The aim of this numerical experiment is to find the strain along [001] under uniaxial stress at which the band gap of Ta2O5 (Cmmm) reaches 3.90 eV, within 0.01 eV, using HSE06@PBE calculations in GPAW. Before these calculations, the crystal structures had been relaxed with PBE. Runs are available at -1.5, 0, +1.5 and +3 % and at no other setting.

At 0 %, the starting point of the search, the result is 3.97 eV.

Because the value is too high and the direction of the change is not yet known, a second calculation is carried out at +1.5 %, giving 3.90 eV. Since this falls inside the tolerance, the search ends, after two runs in total.